# Target strain normal to the plane for NbH (I4/mmm): a scan over biaxial strain in the (001) plane

This search looks for the biaxial strain in the (001) plane that brings the strain normal to the plane of NbH (I4/mmm) to 2.007 %. A deviation of up to 0.200 % is accepted. All runs use PBEsol in CP2K 2026.2. Only the settings -1.5, -0.75, +0.75 and +1.5 % were available for the runs.

At -0.75 %, the calculation yields 0.854 %. The result so far is too low. It is known that a crystal that is stretched in a plane usually gets thinner across it. The next run therefore uses -1.5 %. It gives 1.935 %. The result falls within the tolerance. In total, the search took two runs.